Sought is the crystal among 10 crystals that contain titanium with a density of 6.540 g/cm³, within 0.100 g/cm³. The density is calculated one candidate at a time with r2SCAN+D3(BJ)-ATM in the unnamed code.

Each candidate is listed below together with its known mean atomic mass.

```
candidate           structure  mean atomic mass (u)
ZrTiSi3Ge                C222                  49.3
Ti2NbWO8                   Cm                  41.7
TiCl2F2                  Cmmm                  31.4
Ti2CN                    R-3m                  30.4
TiSi2GeN4O2                P1                  26.5
Li2TiF6              P4_2/mnm                  19.5
HfTiSi3Ge                  C2                  63.9
BaSrTi2O6                 R3m                  41.7
Ba3Ti2SnO9             P4/mmm                  51.4
BaTiO3       cubic perovskite                  46.6
```

Among crystals that contain titanium, a higher mean atomic mass has mostly been found together with a higher density in earlier calculations, and the search is guided accordingly.

1. A density of 2.292 g/cm³ is obtained for TiCl2F2, the first candidate.
2. Too low. A higher mean atomic mass is chosen next, that of HfTiSi3Ge (63.9 u), which yields 6.937 g/cm³.
3. Too high. A lower mean atomic mass is chosen next, that of Ba3Ti2SnO9 (51.4 u), which yields 6.503 g/cm³.

With 6.503 g/cm³, Ba3Ti2SnO9 meets the target of 6.540 g/cm³. In all, three runs were made.